The aim was to find the strain along [11-20] under uniaxial stress at which the band gap of GaAlSb2 (R3m) came to 0.35 eV, within 0.01 eV. The runs used PBE in SIESTA. All crystal structures had been relaxed beforehand using PBEsol. Only a fixed set of settings was available for the simulations: -4.5, -3, -1.5 and 0 %.

At -4.5 %, the starting point, the result was 0.27 eV.
The first run had used the setting at one end of the range, and its value came out too low. That left only settings on one side, so the next run used -1.5 %, which gave 0.40 eV.
The last two runs, joined by a straight line, pointed to roughly -2.7 %. At -3 %, the closest setting on offer, the result was 0.35 eV.
That settled it. The result lay within the tolerance, and three runs had been enough.